Search over share of I replaced by F for a chosen lattice parameter a of RbI (rock salt)

At which share of I replaced by F does the lattice parameter a of RbI (rock salt) reach 6.9646 Å, within 0.0500 Å? I answer this with PET-OMAD-S calculations in UPET. Runs are possible at 0, 25, 50, 75 and 100 %, and at no settings outside this list.

I start at 100 %, which gives 5.6122 Å. Run one was made at the extreme setting and fell short of the target. With the remaining settings all on one side, 50 % came next. Its result was 6.7992 Å.

Moving the same way again, I run at 0 %, since the last step did not go far enough. The result is 7.2947 Å. The straight line through the last two results crosses the target at about 33 %. At the nearest setting, 25 %, I get 7.0736 Å. Neither 25 % nor 50 % is close enough, although the target of 6.9646 Å lies between their results and no setting sits between them. The better of the two is 25 % at 7.0736 Å. Drawing a straight line between the two results, I estimate about 35 %.